PET-MAD-S 1.6 calculations in UPET 0.3.1 are used to identify, among 11 crystals of space group P-3m1, a crystal whose elastic constant C12 equals 71.5 GPa within 3.0 GPa. One candidate is calculated at a time.

For each candidate, the volume per atom obtained in earlier calculations is summarised in the table below.

```
candidate	volume per atom (Å³)
Cd3P2	21.44
Hf2TiSi3	17.88
HfMoN2	11.08
InCu2Au	16.15
Ba3TiSn2O9	13.65
Ti2NbN3	9.93
CuAuSn2	20.72
SrSn2Sb2	33.67
GeSn2Te2Se	28.80
TaMo2	16.42
NbAl2Ru3	14.14
```

In previous results for crystals of space group P-3m1, the volume per atom and the elastic constant C12 tend to move in opposite directions, so a larger volume per atom is taken to indicate a lower elastic constant C12 when candidates are selected.

Calculation of the first candidate, NbAl2Ru3, gives 125.6 GPa.

Since this result is too high, a crystal with a larger volume per atom is selected next: GeSn2Te2Se, with 28.80 Å³, which gives 19.9 GPa.

A straight line through the last two results places the target at a volume per atom of about 21.64 Å³. Of the remaining candidates, Cd3P2 (21.44 Å³) lies closest and gives 74.3 GPa.

With this value, the target of 71.5 GPa is reached, and this crystal was taken as the answer after three runs.